At which pressure does the lattice parameter a of Re3B (Cmcm) come to 2.904 Å, within 0.001 Å? This was determined from PBE calculations in VASP 6.6.1. Runs can only be performed at the following settings: 0, 4, 8 and 12 GPa.

The first run, at 8 GPa, gives 2.886 Å. The value so far is too low. Since pressure usually shortens the lattice parameters, the next run uses 0 GPa, which gives 2.904 Å. This falls within the tolerance, so the search is complete after two runs.